A crystal with a chosen minimum direct gap among crystals that contain magnesium

Among 10 crystals that contain magnesium, which one has a minimum direct gap of 1.17 eV to within 0.20 eV? I find out by calculating candidates one by one with HSE06, in VASP. The structures used here had been relaxed beforehand with r2SCAN, not with the method of the calculations themselves.

The mean atomic mass of each candidate is already known and is listed below.

```
candidate,structure,mean atomic mass (u)
MgF2,rutile,20.77
Mg6Te5Se,Cmmm,71.90
LaYMgO4,I4mm,45.16
MgO,CsCl type,20.15
K2Mg2SbP,P4mm,46.59
MgPbSeS,Pmm2,85.63
MgCdS2,P4/mmm,50.21
LaMg2TaO6,C2/m,46.45
MgPb2Se2S,P3m1,104.78
MgGa2Se4,I-42m,68.52
```

I choose candidates with the help of earlier results for crystals that contain magnesium: in these, the mean atomic mass and the minimum direct gap mostly move in opposite directions, so a higher mean atomic mass points to a smaller minimum direct gap.

For MgCdS2, the first candidate, the result is 2.48 eV. To bring the value down I take MgGa2Se4, whose mean atomic mass of 68.52 u is higher. It yields 2.20 eV. That is too high, so I turn to a crystal with a higher mean atomic mass: MgPbSeS, whose mean atomic mass is 85.63 u. It gives 2.44 eV. This goes against the rule: MgPbSeS lies further from the target than before. So mean atomic mass alone does not settle the matter, and I continue. Since the result lies above the target, I choose a candidate with a higher mean atomic mass. It is MgPb2Se2S (104.78 u), and the result is 1.20 eV. The search is complete after four runs, since this is the crystal sought.